Candidates from crystals that contain arsenic with a required estimated Vickers hardness

The question here is which of 12 crystals that contain arsenic has an estimated Vickers hardness of 5.0 GPa, within 0.1 GPa. The estimated Vickers hardness is calculated one candidate at a time with PET-OMat-S in UPET 0.3.1. The following table lists the formation energy of each candidate, taken from earlier calculations.

```
candidate      structure  formation energy (eV/atom)
Al3GaSb2As2         Fmm2                       -0.26
In2AsP               R3m                       -0.22
AlIn6As2N5           R3m                        0.06
AlIn3SbAsP2         Pmm2                       -0.23
Al4GaAs5             R3m                       -0.45
In4As2PN             R3m                       -0.02
Ga5InAs2P4            Cm                       -0.34
Al5Ga2InAs2N6       Imm2                       -0.60
Al2GaSbAs2         I-4m2                       -0.29
Al3As2P               Cm                       -0.52
AlGa2SbAs2            Cm                       -0.29
Ga5InAs5P             Cm                       -0.32
```

For crystals that contain arsenic, previous results indicate that the estimated Vickers hardness is mostly lower where the formation energy is higher. This trend is used to choose candidates.

1. A first calculation, for AlIn3SbAsP2, yields 4.3 GPa.
2. The result lies below the target. We therefore move to a lower formation energy and calculate Ga5InAs5P (-0.32 eV/atom), which yields 5.4 GPa.
3. The result lies above the target. We therefore move to a higher formation energy and calculate Al3GaSb2As2 (-0.26 eV/atom), which yields 4.9 GPa.

This crystal therefore meets the requirement, which completes the search.